We looked for the biaxial strain in the (111) plane at which the in-plane stress of Cs3Rb (Fm-3m) comes to 0.05 GPa, give or take 0.01 GPa. All runs were done with PBEsol in GPAW 26.7.0. Runs exist for -2, -1, +1 and +2 % and for no other settings.

A first calculation at -2 % comes out at -0.11 GPa. So far the result is too low. We know that more stretching needs more tensile stress, so the search moves to -1 %. That run gives -0.06 GPa. Going by a straight line through the last two runs, the target should be at about +1.2 %. Running at the nearest setting, +1 %, gives 0.05 GPa. This lands within the tolerance around the target of 0.05 GPa, so no further runs are needed.